# Searching crystals that contain germanium for a wanted minimum direct gap

We search 12 crystals that contain germanium for one with a minimum direct gap of 0.778 eV, allowing 0.060 eV either way. Each candidate is calculated on its own, with HSEsol in VASP. The crystal structures themselves come from an earlier relaxation with rev-vdW-DF2, a separate method. For every candidate, the mean atomic mass is known in advance:

```
candidate,structure,mean atomic mass (u)
Ge2PBr,Pmn2_1,64.0
Ge2Sn2Te2SeS,Pm,93.6
GeBiSbSe4,R3m,102.8
InGe2BiTe5,P3m1,123.0
YGeSb3Te7,P3m1,118.3
GeSe,wurtzite,75.8
GeSb2Te2S2,R3m,90.8
ScGeSb3Te7,P3m1,114.7
Sc2GeSb2Se7,P-3m1,79.9
GeSnS4,P-3m1,53.3
GePbO2,Cm,78.0
GaGe2SbS5,P3m1,55.2
```

For crystals that contain germanium, a higher mean atomic mass mostly goes with a smaller minimum direct gap, as earlier results show. That helps us decide which candidate to try.

First we calculate GeBiSbSe4 and get a minimum direct gap of 0.329 eV. Since the result is too low, the next candidate should have a lower mean atomic mass. We take Sc2GeSb2Se7 (79.9 u) and get 0.719 eV. This crystal meets the target of 0.778 eV, so no more candidates need to be checked. In total the search took two runs.